This entry looks for the strain along [11-20] under uniaxial stress at which ZnS (R3m) has a minimum direct gap of 2.67 eV, within 0.01 eV. The runs use r2SCAN in the unnamed plane-wave code. Runs are available only at 0, +1.2, +2.4 and +3.6 %.

At 0 %, the first result is 2.76 eV. The search began at the end of the range. That first value was too high. So the remaining settings all lie on one side. Next comes +2.4 %, which gives 2.67 eV. This is within the tolerance of the target. The search ends.